Calculations with PBE0@PBE in GPAW are run on one candidate at a time to find which of 11 films with (11-20) faces has an ionisation energy of 7.11 eV, within 0.09 eV. Before the calculations, the structures were relaxed using PBE.

Earlier calculations supply the band gap for the candidates, tabulated here.

```
candidate	crystal structure	film	band gap (eV)
MgZnO2(11-20)	P3m1	9.9 Å	4.5
ZnCd2SeS2(11-20)	P3m1	4.1 Å	3.9
GaInN2(11-20)	–	7 Å, Ga at the surface	2.4
Cs2O(11-20)	R-3m	12.8 Å	2.5
CdTe(11-20)	wurtzite	11.7 Å	2.7
NaBiF4(11-20)	R-3m	6.2 Å	6.0
YAlO3(11-20)	R-3c	8.0 Å	6.3
GaInAsP(11-20)	P3m1	4.1 Å	3.3
AlGaIn2N4(11-20)	P3m1	5.1 Å	2.3
AlInAs2(11-20)	R3m	8.4 Å	2.5
Al2SbP(11-20)	R3m	4.1 Å	3.2
```

For films with (11-20) faces, earlier data link a larger band gap to a higher ionisation energy in most cases, and this steers the selection.

Starting with Al2SbP(11-20), the calculated ionisation energy is 6.30 eV.

Too low, so the search moves to a larger band gap and takes ZnCd2SeS2(11-20), with 3.9 eV. The result is 7.05 eV.

The result is close enough to the target, and the search among crystals stops here.